Among 9 crystals that contain nitrogen, I search for a Debye temperature of 601.33 K within 9.00 K, using PET-MAD-S 1.6 in UPET 0.3.1 for one candidate after another. The mean atomic mass of each candidate is already known and is listed below.

```
candidate   structure  mean atomic mass (u)
WMo3N4           C2/m                  66.0
Sc3Al2N5         C2/m                  25.9
SrZnNF         P4/nmm                  46.5
Hf2MoCN2         P3m1                  82.2
YSc3InN5           Cm                  40.9
Nb2V2N5            Cm                  39.7
HfSi3Ge2N8         Cc                  37.1
Ga4AsN3         P-43m                  49.5
Y4AlN5           R-3m                  45.3
```

Among crystals that contain nitrogen, those with a higher mean atomic mass have mostly shown a lower Debye temperature in earlier results. I relied on this when selecting candidates.

For Sc3Al2N5, the first candidate, I get 958.04 K. The result is too high. I move to a higher mean atomic mass and try WMo3N4 (66.0 u), which gives 600.80 K. This crystal meets the target of 601.33 K, which ends the search.